Setting the mean nearest-neighbour distance of Ti (hcp) by adjusting the thickness of a film with (10-11) faces

The task is to find the thickness of a film with (10-11) faces at which Ti (hcp) has a mean nearest-neighbour distance of 2.869 Å, to within 0.003 Å. The mean nearest-neighbour distance is calculated with MEAM in LAMMPS 22 Jul 2025. Runs are possible at 6.6, 11, 15.4 and 19.8 Å and at no other setting.

Starting at 11 Å, we obtain 2.853 Å.

The value lies below the target, but from one run we cannot tell which way to move. A run at 19.8 Å gives 2.870 Å.

This is within the tolerance of the target, so the search ends here.